**Finding the pressure at which CuGe4Te2Se3 (I4mm) has a given change in volume per atom**

Find the pressure for which the change in volume per atom of CuGe4Te2Se3 (I4mm) equals −4.720 %, within 0.200 %. The calculations use PBEsol and run in VASP. The allowed settings are 1, 2, 3 and 4 GPa. We cannot run a calculation at any other setting.

The first setting is 2 GPa. The value there is −3.277 %. The value exceeds the target. A second point is needed to see the trend. At 4 GPa we get −5.939 %. The last two runs define a straight line. On it, the target lies at roughly 3.1 GPa. The closest setting we can use is 3 GPa, which gives −4.669 %. That is within the tolerance, and no further run is needed.